We look for the biaxial strain in the (110) plane that brings the maximum zone-centre phonon frequency without LO shift of RuSn2 (I4/mcm) to 235.03 cm⁻¹ (tolerance 2.00 cm⁻¹), calculating with PBEsol in the unnamed plane-wave code. The choice is limited to -2, -1, 0, +1 and +2 %. Settings in between can't be run.

At −2 %, the result is 253.03 cm⁻¹.

Too high on the first run, at the edge of the range. Only one direction is left to search. With 0 %, the result is 235.45 cm⁻¹. Close enough to the target of 235.03 cm⁻¹. The search ends after two runs.